### A crystal with a chosen elastic constant C13 among crystals that contain hafnium

Among 12 crystals that contain hafnium, which one has an elastic constant C13 of 167.9 GPa to within 7.0 GPa? I find out by calculating candidates one by one with PET-OMAD-S, in UPET 0.3.1.

For each candidate, the table gives its mean nearest-neighbour distance from earlier calculations.

| candidate | mean nearest-neighbour distance (Å) |
|---|---|
| HfRuWC (P-6m2) | 2.3058 |
| CaHf2W2S6 (P4/mmm) | 2.4983 |
| HfTa3B8 (P6/mmm) | 1.9954 |
| HfMo2CN2 (P3m1) | 2.1584 |
| Hf3AlB8 (P6/mmm) | 2.0080 |
| HfSiGe2 (P-4m2) | 2.4553 |
| Hf5CN4 (R-3m) | 2.2474 |
| HfTa2C3 (I4/mmm) | 2.2187 |
| HfSnTe4 (I-4) | 2.7383 |
| HfMoC (P3m1) | 2.1679 |
| Hf4Mo2CN5 (P-3m1) | 2.1849 |
| HfTiMoN3 (P3m1) | 2.1437 |

Earlier results for crystals that contain hafnium show that those with a larger mean nearest-neighbour distance mostly have a lower elastic constant C13, and I use this to guide the choice. I start with HfSnTe4 and obtain 11.7 GPa. Since the result lies below the target, I choose a candidate with a smaller mean nearest-neighbour distance. It is HfRuWC (2.3058 Å), and the result is 170.0 GPa. This crystal fits 167.9 GPa, and it ends the search after two runs.